## Searching films with (100) faces for a target surface energy

Which of 13 films with (100) faces has a surface energy of 0.49 J/m², within 0.07 J/m²? We calculate the surface energy for one candidate at a time, with PET-OMat-S in UPET.

The table below shows the mean nearest-neighbour distance for each candidate, taken from earlier calculations.

| candidate | crystal structure | film | mean nearest-neighbour distance (Å) |
|---|---|---|---|
| MgGeN2(100) | Pna2_1 | 13.9 Å | 1.8906 |
| FeNi(100) | C2/m | 4.1 Å | 2.4366 |
| SrLaBi(100) | I4/mmm | 4.9 Å | 3.3411 |
| YScAlN3(100) | C2/m | 9.6 Å | 2.0216 |
| InNiPdSb(100) | Pmn2_1 | 3.6 Å | 2.5161 |
| TaMo2(100) | Fmmm | 6.3 Å | 2.6047 |
| NiIr2Si6(100) | Immm | 3.9 Å | 2.3388 |
| Sc3In2N5(100) | C2/m | 9.3 Å | 2.1830 |
| Ti2Mo2CN(100) | I-4m2 | 6.3 Å | 2.0150 |
| VRh2Sn(100) | I4/mmm | 4.0 Å | 2.6341 |
| GeSn4Te5(100) | I4 | 4.9 Å | 2.8612 |
| ZnNiSn8(100) | C222 | 9.7 Å | 2.6710 |
| TiSi(100) | Pnma | 9.6 Å | 2.4705 |

We draw on earlier results for films with (100) faces. In these, a larger mean nearest-neighbour distance mostly means a lower surface energy. That steers the choice. First we calculate VRh2Sn(100). We get 1.59 J/m². This is too high. So we pick a crystal with a larger mean nearest-neighbour distance: SrLaBi(100), with 3.3411 Å. It gives 0.50 J/m². This is the crystal we are looking for, so the search ends.